The electron affinity of films with (010) faces: looking for a match

The task is to find, among 8 films with (010) faces, a crystal with an electron affinity of 4.2 eV give or take 0.1 eV. We work through the candidates one by one, using PBEsol in GPAW.

Earlier calculations provide the band gap of every candidate, as listed here.

| candidate | crystal structure | film | band gap (eV) |
|---|---|---|---|
| Al4GaAs5(010) | Cm | 8.0 Å | 1.0 |
| AlGa4SbAs4(010) | Cm | 4.1 Å | 1.5 |
| Ge3SnTe2Se2(010) | Cm | 6.2 Å | 0.5 |
| BaHfAg2O4(010) | C2/m | 6.8 Å | 2.2 |
| BeCd4Te3Se2(010) | Cm | 8.7 Å | 1.6 |
| Ag2O3(010) | Fdd2 | 9.6 Å | 0.2 |
| Y2Si2O7(010) | P2_1/c | 16.2 Å | 4.3 |
| ZnCd3Se3S(010) | Cm | 6.2 Å | 1.9 |

Among films with (010) faces, a larger band gap usually goes with a smaller electron affinity, according to earlier results. This helps us decide which candidate to try next.

1. The search opens with AlGa4SbAs4(010), whose calculated electron affinity is 3.7 eV.
2. We are too low, which points to a crystal with a smaller band gap. With 1.0 eV, Al4GaAs5(010) fits, and it gives 4.3 eV.

This is the crystal we were looking for.